Target: a lattice parameter a of 5.37 Å for K2SnO3 (Pnma), within 0.04 Å. The share of Sn replaced by Si is varied in LDA runs with SIESTA. Runs are possible only at 0, 25, 50, 75 and 100 %.

The search starts at 0 %, which gives 5.74 Å.

Because the first run already sits at the end of the available range and its result is too high, the search continues on the one remaining side with 50 %, which yields 5.39 Å. This meets the target of 5.37 Å within tolerance, and no further runs are needed.